# InAlN2 (P3m1): adjusting biaxial strain in the (10-10) plane to reach a given minimum direct gap

I ask at which biaxial strain in the (10-10) plane the minimum direct gap of InAlN2 (P3m1) reaches 2.14 eV, within 0.01 eV, and answer it with HSE06@PBE calculations in GPAW. Before these calculations I relaxed the crystal structures with a different method, PBEsol. I can only run calculations at the following settings: -3.6, -2.4, -1.2 and 0 %.

I start at −3.6 % and obtain 2.17 eV. I began at an extreme setting, and the value came out too high. That leaves the settings on a single side, and of these I take −2.4 % next. The result is 2.14 eV. This result lies close enough to 2.14 eV, and the search ends after two runs.